Identification of a crystal of prescribed density among crystals that contain gallium

The task is to find, among 10 crystals that contain gallium, one whose density equals 9.660 g/cm³ within 0.090 g/cm³. Each candidate is calculated in turn with VASP at the PBE level. Each candidate is listed with its mean atomic mass, which is known beforehand.

```
candidate   structure  mean atomic mass (u)
GaInO2           Pmmm                    54
Ga2In3B3N8         P1                    39
Ga3Sb            P6mm                    83
Ti4Ga           Im-3m                    52
Al2Ga3Sb3        R-3m                    79
Al2GaTe4          I-4                    91
Ga3AsP2         P-4m2                    58
GaPt            I-4m2                   132
AlGa5P6          P31m                    47
GaSb2           P-3m1                   104
```

Earlier results for crystals that contain gallium show that a higher mean atomic mass mostly goes with a higher density. This is used to guide the choice of candidates.

For GaSb2, the first candidate, a density of 6.563 g/cm³ is calculated. Since the result is too low, a higher mean atomic mass is required. The candidate GaPt (132 u) gives 9.677 g/cm³. The crystal looked for is thus identified, its result matching the target of 9.660 g/cm³.